### Dependence of the lattice parameter a of LaFeSi (P4/nmm) on the pressure

This section describes how I searched for the pressure at which the lattice parameter a of LaFeSi (P4/nmm) equals 3.9994 Å within 0.0070 Å, with calculations at the PBEsol level in VASP 6.6.1. Only 0, 5, 10 and 15 GPa can be used as settings.

The first run, at 0 GPa, gives 4.0492 Å. At this point the result was too high. It is known that pressure usually shortens the lattice parameters, so the next run used 5 GPa and gave 4.0026 Å. The value is within the tolerance, so the search was complete after two runs.